Among 10 crystals of two elements, one with a volume per atom of 9.0 Å³, within 0.5 Å³, is sought. Calculations use RPBE in Quantum ESPRESSO 7.5, one candidate per run. Each candidate's mean atomic mass is available in advance, as listed:

```
candidate,structure,mean atomic mass (u)
NiB,NiAs type,34.75
CaPt2,cubic Laves,143.41
MgRh,CsCl type,63.61
ZrN,NiAs type,52.62
ScNi2,cubic Laves,54.11
InP,zinc blende,72.90
InN,wurtzite,64.41
HfC,rock salt,95.25
Si2Sn,Imma,58.29
AlRu,CsCl type,64.03
```

Earlier results for crystals of two elements show that a higher mean atomic mass mostly goes with a larger volume per atom. This guides the choice among crystals of two elements.

Candidate 1: ZrN. Result: 12.3 Å³. The last value is too high. Moving to a lower mean atomic mass, the next candidate is NiB, with 34.75 u. It gives 8.8 Å³. The target of 9.0 Å³ is met by this crystal, and the search stops here.